We look for a crystal with a Debye temperature of 356 K, within 10 K. There are 12 crystals of three elements to choose from. Each candidate is calculated on its own, with PW91 in VASP 6.6.1. We already know the mean atomic mass of all candidates. The table gives it.

| candidate | structure | mean atomic mass (u) |
|---|---|---|
| AlB2As3 | I-4m2 | 45.6 |
| SnPbTe2 | P4/mmm | 145.3 |
| HfPtGe | half-Heusler | 148.7 |
| ZrPtGe | half-Heusler | 119.6 |
| RbCdCl3 | cubic perovskite | 60.8 |
| SiTeS | I2_12_12_1 | 62.6 |
| Li3AuO | Pm-3m | 46.8 |
| KCdCl3 | cubic perovskite | 51.6 |
| Na3AuO | Pm-3m | 56.4 |
| SiGeO4 | Cmmm | 27.5 |
| Si7Ge8Sn | P-4m2 | 56.0 |
| Nb6AlIr | Pm-3 | 97.1 |

Which candidate comes next? For crystals of three elements, earlier results help. A higher mean atomic mass there mostly means a lower Debye temperature.

1. Candidate 1 is SiTeS. We get a Debye temperature of 209 K.
2. Too low. We move to a lower mean atomic mass and choose SiGeO4, whose mean atomic mass is 27.5 u. The result is 887 K.
3. The linear estimate for the mean atomic mass is about 55.0 u. No crystal left matches it exactly. Si7Ge8Sn comes closest with 56.0 u and gives 410 K.
4. From the last two points, a straight line suggests a mean atomic mass near 59.2 u. We take RbCdCl3, which has 60.8 u. The result is 212 K.
5. The value is below the target. So the next crystal should have a lower mean atomic mass. Na3AuO has 56.4 u, and it gives 253 K.

After five runs, no crystal was found. The results point to a mean atomic mass from 56.0 u to 56.4 u. None of the remaining candidates falls in this window. Si7Ge8Sn came closest, at 410 K.